This search looked for the strain along [1-100] under uniaxial stress that gave Si (P6_3/mmc) a maximum zone-centre phonon frequency without LO shift of 504.6 cm⁻¹, within 0.4 cm⁻¹. The maximum zone-centre phonon frequency without LO shift was calculated with PBE, using SIESTA 5.4.2. Runs were possible only at the settings -1.2, 0, +1.2 and +2.4 %, so the calculations were limited to these values.

At 0 %, the first calculation gave 505.8 cm⁻¹.
The value was above the target. Since one run could not show the direction, a second run was made at +2.4 %, which gave 501.0 cm⁻¹.
Since the target fell between the values at 0 % and +2.4 %, I chose +1.2 %, which lies between them. This gave 503.9 cm⁻¹.
Although the target of 504.6 cm⁻¹ fell between the results of 0 % and +1.2 %, neither of these neighbouring settings came within the tolerance, so the search found no setting. The nearest result was 503.9 cm⁻¹, obtained with +1.2 %. Linear interpolation placed the target at roughly +0.8 %.